## Finding the strain along [001] under uniaxial stress that gives BaCrSb2 (I4/mmm) a chosen uniaxial stress

Runs with PBE in VASP are used to find the strain along [001] under uniaxial stress that brings the uniaxial stress of BaCrSb2 (I4/mmm) to 0.290 GPa, within 0.050 GPa. The choice is limited to -1.5, -0.75, +0.75 and +1.5 %, since runs are possible only there.

The first run, at -1.5 %, gives -0.431 GPa. The value so far is too low. Since more stretching needs more tensile stress, the next setting is -0.75 %, which gives -0.235 GPa. Through the last two results, a straight line meets the target at about +1.26 %, so the next run is at +1.5 %. It gives 0.569 GPa. A linear estimate from the last two runs puts the target near +0.72 %. The closest available setting is +0.75 %, which gives 0.272 GPa. This is within the tolerance, so the search ends after four runs.

The following table gives every run in the sequence in which it was carried out.

| strain (%) | uniaxial stress (GPa) |
|---|---|
| -1.5 | -0.431 |
| -0.75 | -0.235 |
| 1.5 | 0.569 |
| 0.75 | 0.272 |